For NiPt (P4/mmm), which thickness of a film with (110) faces brings the mean nearest-neighbour distance to 2.5653 Å, within 0.0009 Å? We calculate it with PBEsol, using Quantum ESPRESSO 7.5. Only 5.7, 9.5, 13.3 and 17.1 Å are possible settings for a run here.

Starting from 13.3 Å, we obtain 2.5762 Å. This is above the target, and one run is not enough to know which way to move. At 17.1 Å the result is 2.5807 Å. That made it worse. Going the other way, to 5.7 Å, gives 2.5619 Å. The target lies between the results at 5.7 Å and 13.3 Å, so we try 9.5 Å in between. It gives 2.5655 Å. That is inside the tolerance. No further runs are needed.

The following table puts the runs described above side by side, in the sequence they were made.

| thickness (Å) | mean nearest-neighbour distance (Å) |
|---|---|
| 13.3 | 2.5762 |
| 17.1 | 2.5807 |
| 5.7 | 2.5619 |
| 9.5 | 2.5655 |